At which share of Ba replaced by Sr does the band gap of BaO2 (I4/mmm) reach 2.153 eV, within 0.030 eV? Calculations with PBEsol+D3 in SIESTA 5.4.2 answer this. The structures used here were relaxed with HSE06 in advance. Runs are possible only at the following settings: 0, 25, 50, 75 and 100 %.

The search starts at 0 %, with a result of 2.000 eV. The result of the first run, made at an end of the range, is too low. Only settings on one side are left, and 50 % comes next, giving 2.324 eV. Taking the last two runs as a straight line, the target falls at about 24 %. The closest setting available, 25 %, yields 2.160 eV. This meets the target within the tolerance. The search ends after three runs.